Goal: find, among 11 crystals that contain nitrogen, a crystal whose cohesive energy is 5.282 eV/atom within 0.040 eV/atom. Calculations use PBEsol in VASP, one candidate at a time. The geometries used here come from an earlier relaxation with r2SCAN. Candidates and their known mean atomic mass:

| candidate | structure | mean atomic mass (u) |
|---|---|---|
| GaN | zinc blende | 41.9 |
| AlN | R3m | 20.5 |
| SiCN2 | Pmn2_1 | 17.0 |
| Mg2SiGeN4 | I-4 | 25.7 |
| CuCSN | R3m | 30.4 |
| Ba2SiGeN4 | I-4 | 53.9 |
| Sr2SiGeN4 | I-4 | 41.5 |
| AlN | wurtzite | 20.5 |
| Ca2SiGeN4 | I-4 | 29.6 |
| GaAlN2 | Pmc2_1 | 31.2 |
| Al3InN4 | P-43m | 31.5 |

Among crystals that contain nitrogen, a higher mean atomic mass has mostly gone with a lower cohesive energy in earlier results, so the choice is made with that in mind.

1. First candidate: AlN (R3m), with a cohesive energy of 6.089 eV/atom.
2. The result lies above the target, so the search moves to a higher mean atomic mass. Sr2SiGeN4, at 41.5 u, gives 5.260 eV/atom.

After two runs, Sr2SiGeN4 hits the target of 5.282 eV/atom with 5.260 eV/atom.